## Looking through crystals of four elements for a crystal with a given minimum direct gap

Among 11 crystals of four elements, we look for a minimum direct gap of 3.4 eV, give or take 0.1 eV. The candidates are calculated one after another using HSE06 in VASP 6.6.1. The crystal structures were relaxed beforehand with PBEsol. Below, each candidate is listed with its mean atomic mass, which we already know.

```
candidate    structure  mean atomic mass (u)
MgSnSeS            R3m                 63.51
BaSc2TiO6         Imm2                 37.11
Ga3SbAsP          P3m1                 72.80
ZrHfTi2S8         P422                 51.83
Al3InSb2As2       Pmm2                 73.64
ZnCd3SeS3         P3m1                 72.22
Ba2TiPbO6         P4mm                 62.57
Mg5ZnSeS5           P2                 35.51
BaLa2ZrO6       P2_1/c                 60.24
SrCaTi2O6        Fm-3m                 31.94
Ba2AgIO6         Fm-3m                 60.54
```

Among crystals of four elements, a higher mean atomic mass has mostly gone with a smaller minimum direct gap in earlier results, which helps us decide what to try.

We start with ZrHfTi2S8, whose minimum direct gap comes out as 1.0 eV. The value falls short, so we look for a lower mean atomic mass. SrCaTi2O6 has 31.94 u and gives 3.4 eV. That meets the target of 3.4 eV, and this crystal is the one we were after.